## Finding the strain along [001] under uniaxial stress that gives MnCoNi6 (Pmm2) a chosen volume per atom

We want to find the strain along [001] under uniaxial stress at which MnCoNi6 (Pmm2) has a volume per atom of 10.940 Å³, with a tolerance of 0.007 Å³. To do this, we run SevenNet-l3i5 calculations in SevenNet 0.13.0 at several settings. Keep in mind that the search is limited to the settings -0.75, 0, +0.75 and +1.5 %, because runs can only be carried out at these.

A first run at -0.75 % returns 10.921 Å³. The result so far is too low. Since stretching a crystal usually gives it more volume, the next setting should lie on the side that corrects this, so we ran 0 %, which gave 10.954 Å³. The target of 10.940 Å³ falls between the results of the neighbouring settings -0.75 % and 0 %. Because neither result is within the tolerance and there is nothing in between to try, the search ends here. The closest result, 10.954 Å³, comes from 0 %. A straight-line estimate between the two gives about -0.32 %.